## A crystal with a set effective electron mass among crystals of space group R3m

This search looks for an effective electron mass of 0.42 mₑ, within 0.05 mₑ, among 10 crystals of space group R3m, calculating one candidate at a time with PBEsol in VASP 6.6.1. From earlier calculations, the candidates have the following band gaps:

```
candidate   band gap (eV)
ScAgSeS             0.964
TiSi6C7             0.858
LiAlTe2             0.357
Ti3GeO8             3.514
Zn3Hg2S5            0.306
Zn4HgTe5            0.417
Al4GaSbAs4          0.417
NaAsBrN             1.063
Zn4CdSe5            0.794
Rb2K2ZnP2           0.870
```

Earlier results for crystals of space group R3m show that a larger band gap mostly goes with a larger effective electron mass. This guides the choice.

The first run, on Zn3Hg2S5, yields 0.07 mₑ.

Below the target. Next is ScAgSeS, whose band gap is larger at 0.964 eV, giving 1.33 mₑ.

A smaller band gap should lower the result, so LiAlTe2 (0.357 eV) follows and gives 0.14 mₑ.

Too low, so the search moves to a larger band gap and takes Rb2K2ZnP2 (0.870 eV), which yields 0.27 mₑ.

The search closes here. From the results and the rule used to pick candidates, the wanted band gap lies between 0.870 eV and 0.964 eV, and none of the untried crystals has a value in that range. Closest so far: Rb2K2ZnP2, with 0.27 mₑ.